This search goes through 11 films that contain oxygen looking for an electron affinity of 3.546 eV (tolerance 0.090 eV). Each candidate is calculated on its own, using rSCAN in GPAW. The crystal structures were relaxed beforehand with PBEsol.

The table below gives the band gap of each candidate, taken from earlier calculations.

| candidate | crystal structure | film | band gap (eV) |
|---|---|---|---|
| Al2O3(001) | C2/m | 10.9 Å | 3.4 |
| GaInO3(0001) | R-3 | 18.8 Å | 2.3 |
| Lu2O3(0001) | P-3m1 | 17.2 Å | 4.4 |
| GaInCu2O4(10-10) | P-3m1 | 5.4 Å | 0.7 |
| AlGaO3(100) | C2/m | 17.5 Å | 3.9 |
| LiAlO2(001) | P4_12_12 | 9.4 Å | 4.5 |
| Sc2GaInO6(10-10) | P-3m1 | 8.7 Å | 2.5 |
| HfO2(100) | P4_2/nmc | 10.7 Å | 4.3 |
| Ga2O3(0001) | R-3c | 4.5 Å | 3.0 |
| TiO2(100) | P4_2/mnm | 11.5 Å | 2.5 |
| ZnO(001) | rock salt | 10.7 Å | 1.4 |

The choice is guided by earlier results for films that contain oxygen, where a larger band gap mostly came with a smaller electron affinity.

GaInO3(0001) goes first and gives 4.243 eV.

The last result is above the target, so the search moves to a larger band gap. Ga2O3(0001), with 3.0 eV, gives 3.552 eV.

That matches 3.546 eV within the tolerance, so this is our crystal.